### Crystals of three elements: a search by volume per atom

Among 15 crystals of three elements, we want one whose volume per atom comes to 11.973 Å³, within 0.800 Å³. The calculations use r2SCAN0 in the unnamed code, one candidate at a time. We already have the mean atomic mass for all candidates, as listed here:

| candidate | structure | mean atomic mass (u) |
|---|---|---|
| Cu4SeO | P-43m | 58 |
| Ca3Nb2O8 | C2/m | 33 |
| Cs2Pb2O3 | R-3m | 104 |
| HfSnO4 | I4_1md | 60 |
| YVO4 | I4_1/a | 34 |
| MgCdTe2 | Cm | 98 |
| TiSnO4 | I4_1md | 38 |
| AlAgSe2 | P-4m2 | 73 |
| LaVO4 | I4_1/a | 42 |
| GaAgSe2 | P-4m2 | 84 |
| Cu8SeO3 | F-43m | 53 |
| Cs2Ge2O3 | R-3m | 66 |
| LiAlTe2 | I-42d | 72 |
| GePb4Te5 | R-3m | 154 |
| Cs2Sn2O3 | R-3m | 79 |

Earlier results tell us something useful about crystals of three elements: when the mean atomic mass is higher, the volume per atom is mostly larger as well. This guides which candidate we pick. First we calculate Cs2Ge2O3 and get a volume per atom of 23.289 Å³. To bring the value down, we go to a crystal with a lower mean atomic mass: YVO4, at 34 u. This gives 11.607 Å³. So this is the crystal we were looking for, and the search stops here after two runs.